A search among crystals that contain cobalt for a given density

The task is to identify, among 10 crystals that contain cobalt, one with a density of 8.889 g/cm³ within 0.200 g/cm³. Calculations with r2SCAN in the unnamed plane-wave code are carried out for one candidate at a time.

Each candidate's mean atomic mass, known beforehand, is given in the following table.

```
candidate    structure  mean atomic mass (u)
TiCo4Mo          F-43m                    63
Al3CoNiRu         P3m1                    50
HfV3Co4          Im-3m                    71
CoNiRuSi6         Imm2                    43
CoNiSiGe        Pmn2_1                    55
Al5CoPd3          Imm2                    57
Ta5CoMo4        P4/mmm                   135
VCo6Ge6         P6/mmm                    65
MgTiCo6C2       P4/mmm                    45
Hf3CoPd2Ge3       Amm2                   114
```

The choice among the candidates draws on earlier results for crystals that contain cobalt, in which those with a higher mean atomic mass mostly also have a higher density.

The search started from CoNiRuSi6, for which the calculated density is 5.335 g/cm³. The last result is too low, so a crystal with a higher mean atomic mass was taken next: HfV3Co4, with a mean atomic mass of 71 u. It gave 9.034 g/cm³. The result matches the target of 8.889 g/cm³, so this is the crystal that was looked for.